### Which pressure gives SiO2 (P3_221) the density we want?

Calculations with non-SCC DFTB, run in DFTB+, are used here to find the pressure that brings the density of SiO2 (P3_221) to 2.695 g/cm³ within 0.020 g/cm³. The search is confined to 0, 1.5, 3 and 4.5 GPa, as these are the only settings at which runs can be made.

To begin with, a calculation at 4.5 GPa yields 3.041 g/cm³.

It is well established that pressure raises the density. Given that the current value is too high, 1.5 GPa is the natural next choice, and it yields 2.847 g/cm³.

Drawing a straight line through the last two results points to roughly -0.9 GPa. The closest setting on offer, 0 GPa, yields 2.705 g/cm³.

That meets the target within the tolerance, so no further runs are needed.

For reference, the following table collects each run from the account above, in the order it was done.

```
pressure (GPa)  density (g/cm³)
4.5                       3.041
1.5                       2.847
0                         2.705
```